We sought the biaxial strain in its plane at which the mean nearest-neighbour distance of SnTeSe (single layer) reaches 2.858 Å within 0.002 Å, using MACE-MPA-0 calculations in MACE. Calculations are available only at the following settings: 0, +1.2, +2.4 and +3.6 %.

The first setting, +3.6 %, gives a value of 2.885 Å. Because stretching a crystal usually moves its atoms apart, a value that is too high indicates on which side the target lies. The next run was therefore made at +2.4 % and yielded 2.871 Å. From a linear estimate based on the last two runs, the target should be reached near +1.3 %. The run at +1.2 %, the nearest available setting, gives 2.858 Å. With the target of 2.858 Å reproduced within the tolerance, the search is complete.